Using PBEsol in the unnamed code, we calculate the band gap of 12 crystals that contain germanium one at a time until we find one that reaches 2.6 eV within 0.2 eV. The following table summarises the formation energy for all candidates, as obtained in earlier calculations.

```
candidate      structure  formation energy (eV/atom)
ZrGeO4          I4_1/amd                       −2.62
MgZnGe2O6             R3                       −1.94
Ge3N2O3             Cmcm                       −0.90
Si4GeC5            I-4m2                       −0.14
Si5Ge3             P-43m                        0.01
Ni2AgGe          Heusler                       −0.04
Pt3RuSiGe3            Pm                       −0.55
W3Ge2SnO15            Cm                       −1.84
GeSn2P4           P2_1/m                        0.26
Zr2Hf4SiGeO16      P-4m2                       −3.05
Ge9Sn4C3            P3m1                        0.49
GeSn2Se4            C2/m                       −0.32
```

Our choice is guided by earlier results for crystals that contain germanium, in which a higher formation energy mostly went along with a smaller band gap.

The search opens with Ni2AgGe, whose calculated band gap is 0.0 eV.

Since the value is too low, the search turns to a lower formation energy, choosing MgZnGe2O6 (−1.94 eV/atom). It gives 3.0 eV.

A straight line through the last two results puts the target at a formation energy of about −1.69 eV/atom. Of the crystals left, W3Ge2SnO15 comes nearest, with −1.84 eV/atom, and it gives 1.9 eV.

So the search comes to an end without finding the crystal. If the guiding rule holds, its formation energy ought to lie between −1.94 eV/atom and −1.84 eV/atom, and the results gathered so far agree with that, but no candidate we have not yet tried has a formation energy in this range. The closest value we obtained was 3.0 eV, for MgZnGe2O6.